This search looks for the share of In replaced by Ga that brings the volume per atom of In2AsP (P-4m2) to 21.806 Å³. A deviation of up to 0.200 Å³ is accepted. All runs use PBEsol in GPAW. Only the settings 0, 25, 50, 75 and 100 % were available for the runs.

At 50 %, the calculation yields 24.062 Å³.

The value is too high. A single run cannot show the trend, so we also run at 100 %. That gives 21.784 Å³.

This value meets the target of 21.806 Å³ within the tolerance. The search is complete.